The target is a mean nearest-neighbour distance of 2.63 Å ± 0.01 Å for CdPbS2 (R3m). The pressure is varied, and each setting is evaluated with PET-OMat-S in UPET. Only the settings 0, 2, 4 and 6 GPa can be used for the runs.

The first run, at 0 GPa, gave 2.67 Å. Because pressure usually brings the atoms closer together, a result that is too high indicates on which side the next setting lies. 2 GPa was therefore run, giving 2.63 Å. This lies within the tolerance, and the search was completed.